Among 10 crystals that contain oxygen, one with an effective electron mass of 1.74 mₑ, within 0.06 mₑ, is sought. Candidates are calculated one at a time with vdW-DF in SIESTA. All structures used here had previously been relaxed with r2SCAN. The band gap of each candidate, known from earlier calculations, is listed below.

| candidate | structure | band gap (eV) |
|---|---|---|
| Li2GaInO4 | C2/m | 3.09 |
| NbVAg2O6 | Fm-3m | 0.41 |
| ScInO3 | R32 | 3.11 |
| VZnO3 | Cmcm | 1.06 |
| LaScAl2O6 | Imm2 | 3.69 |
| GaInCu2O4 | C2/m | 0.69 |
| GaInAg2O4 | C2/m | 0.60 |
| Sc3GaO6 | R3 | 4.34 |
| BaHf2PbO6 | P4/mmm | 3.57 |
| ScInO3 | R3c | 3.00 |

Among crystals that contain oxygen, a larger band gap has mostly come with a larger effective electron mass in earlier results, which guides the selection. The first candidate is ScInO3 (R32), with an effective electron mass of 0.37 mₑ. The result is too low, which points to a larger band gap. The next candidate is therefore Sc3GaO6, with a band gap of 4.34 eV, and it gives 1.91 mₑ. Since the result is too high, LaScAl2O6 is taken next, with its smaller band gap of 3.69 eV. It gives 1.75 mₑ. This crystal is therefore the one sought, found after three runs.